The aim is to find, among 8 crystals that contain iron, a crystal whose net spin moment per atom is 1.242 μB within 0.050 μB. We calculate one candidate after another, using r2SCAN+rVV10 in the unnamed code. Earlier calculations provide the mean nearest-neighbour distance of every candidate. We collect them in the following table.

```
candidate    structure  mean nearest-neighbour distance (Å)
Fe4Co3Pt         Im-3m                                 2.51
Sr3Fe2Br2O5     I4/mmm                                 2.31
Sr2FeO3           Immm                                 2.16
MnAl2FeF10        C2/m                                 1.82
ZrFe6Ge4          R-3m                                 2.51
In2FeF4         I4/mmm                                 2.25
BiFeO3             R3c                                 2.01
FeNi         CsCl type                                 2.45
```

Earlier results for crystals that contain iron show that those with a larger mean nearest-neighbour distance mostly have a larger net spin moment per atom, and we use this to guide the choice.

We start with Sr2FeO3, which gives 0.664 μB.

The value is too low. FeNi has a larger mean nearest-neighbour distance, namely 2.45 Å, so it comes next, giving 1.923 μB.

From the last two results, a straight line reaches the target at a mean nearest-neighbour distance of about 2.29 Å. We take Sr3Fe2Br2O5 (2.31 Å), the nearest remaining candidate, and get 0.786 μB.

After three runs, the search stops without finding the crystal. The rule behind the search places its mean nearest-neighbour distance between 2.31 Å and 2.45 Å, and no candidate left untried has a value there. The nearest we came was Sr3Fe2Br2O5, with 0.786 μB.